For CaMgF4 (Cmc2_1), the question was which pressure would bring the lattice parameter b to 14.39 Å, within 0.06 Å. Runs with PBE in VASP were made to settle it. Calculations were limited to the settings 0, 4, 8 and 16 GPa.

The search started with a run at 8 GPa, which gave 14.02 Å. The result so far was too low. Since pressure usually shortens the lattice parameters, the next run used 4 GPa, which gave 14.35 Å. With the result inside the tolerance around the target of 14.39 Å, the search finished after two runs.